Which of these 15 crystals that contain indium has a density of 6.44 g/cm³, within 0.20 g/cm³? I calculated the density one candidate at a time with r2SCAN in VASP. The candidates, with their mean atomic mass, which is known already:

| candidate | mean atomic mass (u) |
|---|---|
| Sr3Ca5In2Bi2 (Fmm2) | 92.57 |
| AlIn3 (I4/mmm) | 92.86 |
| In3Ni2Au3Pd4 (P3m1) | 123.20 |
| AlIn2Sb3 (P-3m1) | 103.65 |
| La2InRh2 (P4/mbm) | 119.69 |
| Al5InSbAs5 (Pm) | 62.18 |
| Ca2VInO6 (P4/mmm) | 34.19 |
| Ga3InAs4 (P3m1) | 77.96 |
| GaIn5Sb5As (Cm) | 110.63 |
| GaInBAs3 (Imm2) | 70.02 |
| Al5InAs6 (C222) | 58.27 |
| In6O (R-3m) | 100.70 |
| AlGa4InAs6 (P3m1) | 72.52 |
| Ca3In (Fm-3m) | 58.76 |
| ScAl2GaIn2N6 (Cm) | 40.19 |

Guide for the choice: in earlier results for crystals that contain indium, those with a higher mean atomic mass mostly also have a higher density.

1. Ca3In goes first and comes out at 2.99 g/cm³.
2. The result is below the target, so the next candidate should have a higher mean atomic mass. AlIn2Sb3 has 103.65 u and comes out at 6.45 g/cm³.

This result fits, so this crystal is the answer and the search ends.